Among 10 crystals that contain bismuth, one with a formation energy within 0.0900 eV/atom of -0.9929 eV/atom is sought. Calculations are performed with MACE-MPA-0 in MACE 0.3.16 for a single candidate at a time.

For each candidate, the mean nearest-neighbour distance is available from earlier calculations. The values are as follows.

| candidate | mean nearest-neighbour distance (Å) |
|---|---|
| CeCu2BiSe2O2 (P4mm) | 2.434 |
| ScTiBi2O6 (I4/m) | 2.100 |
| NbPb2BiO6 (Amm2) | 2.089 |
| NaBiSO (I4_1md) | 2.473 |
| BiSbS3 (Immm) | 2.652 |
| Li6BiSb (P4/mmm) | 2.865 |
| GaIn2BiSb2 (Imm2) | 2.796 |
| YAl2BiO6 (R32) | 2.006 |
| Ca3BiAs2P (P-6m2) | 2.798 |
| Li2BiPO6 (R3) | 1.849 |

For crystals that contain bismuth, earlier results indicate that the formation energy is mostly higher where the mean nearest-neighbour distance is larger. This trend is used to choose the next candidate.

BiSbS3 is calculated first. Its formation energy is -0.0214 eV/atom. This is too high, so a crystal with a smaller mean nearest-neighbour distance is taken next. The choice is CeCu2BiSe2O2, with a mean nearest-neighbour distance of 2.434 Å, and it gives -1.3659 eV/atom. A straight line through the last two results puts the target at a mean nearest-neighbour distance of about 2.494 Å. Of the remaining candidates, NaBiSO comes closest, at 2.473 Å, and gives -1.0028 eV/atom. Accordingly, this is the crystal sought, and the search is concluded.